For Ga3AlAs4 (Cm), the question was at which thickness of a film with (010) faces its ionisation energy would equal 6.3 eV, within 0.1 eV. It was answered with PBE0@PBE calculations run in GPAW 26.7.0. Relaxed structures were taken from prior LDA calculations. Only 4, 5.9, 7.9 and 9.9 Å were available as settings for the runs.

A first run was made at 9.9 Å, giving 5.9 eV. Because the first run had already used an extreme setting and its value was too low, the search could only move in one direction. The next run used 7.9 Å, which gave 6.0 eV. The last step went the right way but not far enough, so the next run was at 5.9 Å, further on. It gave 6.1 eV. This moved toward the target without reaching it, so the search continued in the same direction to 4 Å, which gave 6.3 eV. This met the target within the tolerance. In all, four runs were made.